Calculations with PBEsol in VASP are used to find the biaxial strain in the (001) plane that brings the volume per atom of BaSrZr2O6 (Amm2) to 14.822 Å³ within 0.030 Å³. Only the following settings can be evaluated: 0, +1.2, +2.4 and +3.6 %.

At 0 %, the initial run gives 14.391 Å³. The value so far is too low. Since stretching a crystal usually gives it more volume, the next run uses +1.2 %, which gives 14.603 Å³. The linear estimate based on the last two runs is approximately +2.4 %. The closest setting that can be used is +2.4 %, and it yields 14.816 Å³. This is within the tolerance of the target, and the search ends.

A summary of the runs, arranged in the order in which they were made, is given in the following table.

| strain (%) | volume per atom (Å³) |
|---|---|
| 0 | 14.391 |
| 1.2 | 14.603 |
| 2.4 | 14.816 |